Setting the lattice parameter b of Sr2ZnPdSi6 (Cm) by variation of pressure

For Sr2ZnPdSi6 (Cm), the pressure is sought at which the lattice parameter b equals 4.141 Å to within 0.010 Å. The lattice parameter b is calculated with PBE using ABINIT. It should be recorded that runs were possible at 0, 5, 10, 15 and 20 GPa and at no other settings.

Starting at 0 GPa, the calculation yielded 4.406 Å. The present result is too high, and because pressure usually shortens the lattice parameters, the appropriate side of the range is clear. The next run, at 10 GPa, returned 4.253 Å. A straight line through the last two runs reaches the target at about 17.3 GPa. The nearest available setting, 15 GPa, gave 4.196 Å. The last two results, joined by a straight line, indicate roughly 19.8 GPa. At 20 GPa, the closest setting, the result was 4.145 Å. This result falls within the accepted tolerance around the target of 4.141 Å. No further setting was tested.

The table below records each of these runs in the sequence in which it was performed.

```
pressure (GPa)  b (Å)
0               4.406
10              4.253
15              4.196
20              4.145
```